The task is to identify, from 12 crystals that contain hafnium, a crystal whose Debye temperature equals 329.33 K within 10.00 K. I proceed candidate by candidate, calculating the Debye temperature with SevenNet-0 in SevenNet.

I list here the mean atomic mass of the candidates, a quantity already available for all of them.

```
candidate	mean atomic mass (u)
HfRhSi (P-62m)	103
Hf3Pd2Si3 (Cmcm)	104
Hf2Nb2C3 (I4/mmm)	83
Zr3HfSi4 (Pm)	71
HfZn3Al3 (R-3m)	65
ZrHfSi4 (P2/c)	64
ZrHf2CN (R3m)	95
Zr2Hf2TiAlN6 (C2)	58
Hf5AlSiC3 (R3m)	98
Hf2TiC3 (P-3m1)	73
Zr2HfWSi4 (Pm)	82
Hf2SiGeO8 (C2/m)	49
```

Earlier results for crystals that contain hafnium show that those with a higher mean atomic mass mostly have a lower Debye temperature. I use this to guide the choice of the next candidate. I began with Zr3HfSi4, for which the Debye temperature comes out as 381.07 K. This is too high, so I turned to a crystal with a higher mean atomic mass: Zr2HfWSi4, whose mean atomic mass is 82 u. It gives 327.28 K. Zr2HfWSi4 meets the target of 329.33 K with 327.28 K, after two runs.